Which of these 12 crystals of space group P-1 that contain oxygen has a density of 7.0 g/cm³, within 0.2 g/cm³? We calculate the density one candidate at a time, using r2SCAN in the unnamed code. The mean atomic mass of each candidate is already known:

| candidate | mean atomic mass (u) |
|---|---|
| MgSn3O4 | 56 |
| NbAsO4 | 39 |
| Zn2CuAs2O8 | 36 |
| Sc2Al4GaInO12 | 29 |
| Sr2SeSO6 | 38 |
| Ta2NbWO8 | 64 |
| Li4SeSO8 | 19 |
| TaNb2WO8 | 57 |
| Sr3Cu2PbO6 | 58 |
| Nb2Cu3O8 | 39 |
| MgMnW2O8 | 48 |
| Li2CuW2O8 | 44 |

Earlier results on crystals of space group P-1 that contain oxygen are used here. In that group, the density is mostly higher where the mean atomic mass is higher.

1. First candidate: Li4SeSO8. Its density is 2.6 g/cm³.
2. Below target. Next candidate: MgMnW2O8, whose mean atomic mass is higher at 48 u. Result: 7.1 g/cm³.

This is the crystal that was looked for. The search ends after two runs.